### Target density for SiGeO4 (I-4): a search over the biaxial strain in the (001) plane

This section describes how I searched for the biaxial strain in the (001) plane at which the density of SiGeO4 (I-4) equals 3.03 g/cm³ within 0.01 g/cm³, with calculations at the PBEsol level in VASP. Only -3, -2, -1 and 0 % can be used as settings.

The first run, at 0 %, gives 2.95 g/cm³. The value so far is too low. Since stretching a crystal usually lowers its density, I moved to −2 %, which gave 3.03 g/cm³. This is within the tolerance of the target, so I stopped the search here.